For WO3 (P4/ncc), the thickness of a film with (100) faces was sought at which the calculated minimum direct gap equals 1.89 eV within 0.09 eV. All runs used r2SCAN+rVV10 in the unnamed plane-wave code. At 5.2, 7.9, 10.5 and 13.1 Å, and at no other setting, runs could be performed.

The first run, at 7.9 Å, gives 2.46 eV.

Because the value is too high and one point alone gives no direction, the next run is placed at 10.5 Å. It yields 1.85 eV. With this value inside the tolerance, the search is complete.